Goal: the share of Hf replaced by Zr where Hf3TiO8 (Immm)'s lattice parameter a comes to 6.2984 Å, within 0.0030 Å. Calculations are done with PBEsol in VASP 6.6.1. We can run the calculation at 0, 33.3, 66.7 and 100 % only.

At 100 %, the first run gives 6.3445 Å. The first run sat at an end of the range. Its value was too high. So only the settings on one side are left. We try 66.7 % next and get 6.3234 Å. From the last two runs, a straight line puts the target at about 27 %. The nearest setting is 33.3 %. There we get 6.2988 Å. This is within the tolerance. The search ends.